For Ba6GaBiO2 (P4/mmm), the question is which share of Ba replaced by Sr gives a formation energy of −1.346 eV/atom, to within 0.001 eV/atom. It is answered with PBE calculations in the unnamed plane-wave code. No settings other than 0, 16.7, 50, 83.3 and 100 % are available for calculation.

The first run, at 100 %, gives −1.409 eV/atom. Because the opening run sat at an extreme of the range and fell short, the search can move in one direction only. 50 % is next and yields −1.359 eV/atom.

The direction is right, the step too small. A run further on, at 0 %, yields −1.346 eV/atom. That meets the target of −1.346 eV/atom within the tolerance, and the search stops after three runs.